# Searching films with (100) faces for a target net spin moment per atom

The task is to find, among 13 films with (100) faces, a crystal whose net spin moment per atom lies within 0.07 μB of 0.64 μB. Candidates are calculated one after the other with PBEsol in VASP 6.6.1.

For each candidate, the density of states near the Fermi level is already known from earlier calculations and is given below.

| candidate | crystal structure | film | DOS within 0.2 eV of the Fermi level (states/eV per atom) |
|---|---|---|---|
| NaMnP(100) | P4/nmm | 7.4 Å | 0.65 |
| CoRuSiGe(100) | P2_1 | 9.2 Å | 0.53 |
| Mn2PtRuP2(100) | Pmn2_1 | 7.3 Å | 0.70 |
| CsMnP(100) | P4/nmm | 3.8 Å | 0.69 |
| CoCuO4(100) | Cmmm | 12.1 Å | 0.75 |
| Fe2As(100) | P4/nmm | 7.1 Å | 1.07 |
| CoCu(100) | P4/nmm | 7.1 Å | 0.88 |
| Fe2Co4Ni(100) | – | 10 Å, Co at the surface | 1.11 |
| Mn2AlB2(100) | Cmmm | 4.3 Å | 0.61 |
| CaCoNiAs2(100) | I-4m2 | 8.0 Å | 0.66 |
| YMnSi(100) | P4/nmm | 7.8 Å | 0.96 |
| Co4NiPt2(100) | C2/m | 8.5 Å | 1.27 |
| Fe3Ni2(100) | C2/m | 11.3 Å | 1.03 |

In earlier results for films with (100) faces, a larger net spin moment per atom is mostly found together with a higher density of states near the Fermi level. This helps in picking the next candidate.

1. Starting with Mn2PtRuP2(100), the calculation gives 1.04 μB.
2. This is too high, so a crystal with a lower density of states near the Fermi level is next: CoRuSiGe(100), whose density of states near the Fermi level is 0.53 states/eV per atom. It gives 0.00 μB.
3. With the value too low, a candidate with a higher density of states near the Fermi level follows. CsMnP(100), whose density of states near the Fermi level is 0.69 states/eV per atom, gives 0.92 μB.
4. A straight line through the last two results puts the target at a density of states near the Fermi level of about 0.64 states/eV per atom. Of the candidates left, NaMnP(100) comes nearest (0.65 states/eV per atom), and it gives 0.66 μB.

With a value of 0.66 μB, NaMnP(100) meets the target of 0.64 μB, after four runs in total.